We calculate the maximum zone-centre phonon frequency without LO shift of 16 crystals that contain calcium one after another, with PET-OMat-S in UPET, until one lands within 20.0 cm⁻¹ of 213.6 cm⁻¹. The bulk modulus of each candidate is known from earlier calculations and appears below.

```
candidate	bulk modulus (GPa)
BaCa2S3 (P-3m1)	50.44
Ca5SeS4 (C2/m)	52.19
Ca6SnBiN2 (Fm-3m)	55.48
Ca2CoO3 (Immm)	115.25
CaGeP2 (P3m1)	39.29
CaPtB2O6 (R-3)	120.19
CaHfPt10 (P6/mmm)	188.44
Sr2CaMgCu4Sb4 (C2/m)	46.50
Ca2MgCdO4 (P3m1)	93.30
Ca2PBr (R-3m)	33.55
CaMg2Al2 (Cm)	38.28
CaScTlN2 (R3m)	80.31
CaHg (CsCl type)	34.22
BaCaMg4Bi4 (P2/m)	32.41
CaMgGeSe3 (P-6)	40.92
CaFe4HgO8 (R3m)	123.19
```

For crystals that contain calcium, earlier results link a higher bulk modulus to a higher maximum zone-centre phonon frequency without LO shift in most cases. The search uses this to pick candidates. The first calculation treats CaFe4HgO8 and yields 641.2 cm⁻¹. That is too high, so the next candidate has a lower bulk modulus: Ca5SeS4, at 52.19 GPa. It gives 265.3 cm⁻¹. By a straight line through the last two results, the target lies near a bulk modulus of 42.42 GPa. Closest among those left is CaMgGeSe3 with 40.92 GPa, and it gives 203.7 cm⁻¹. The value falls within the tolerance, which makes this the crystal the search looks for.